At which biaxial strain in the (010) plane does the mean nearest-neighbour distance of Cd6TeSe5 (Cm) reach 2.677 Å, within 0.001 Å? Calculations with r2SCAN in VASP answer this. Runs could be performed at 0, +0.75, +1.5 and +2.25 % and at no other settings.

A first calculation at +2.25 % gives 2.690 Å. The value so far was too high. Since stretching a crystal usually moves its atoms apart, the next run moved to +0.75 %, which gave 2.677 Å. That result is within the tolerance, and no further runs were needed.